The strain along [010] under uniaxial stress is adjusted until the volume per atom of W3MoO12 (Pmm2) lies within 0.01 Å³ of 13.88 Å³. Each run uses r2SCAN as implemented in the unnamed plane-wave code. The calculations are available only at the following settings: -3, -1.5, 0, +1.5 and +3 %.

A first calculation is made at 0 %. It yields 13.99 Å³.
It is known that stretching a crystal usually gives it more volume. With the current value too high, this fixes the side on which the next setting lies. The run at -1.5 % gave 13.93 Å³.
Drawing a straight line through the last two points places the target near -2.7 %. At -3 %, the nearest setting, the result is 13.88 Å³.
The result meets the target of 13.88 Å³ within the tolerance. No further run is needed, and the search ends after three runs.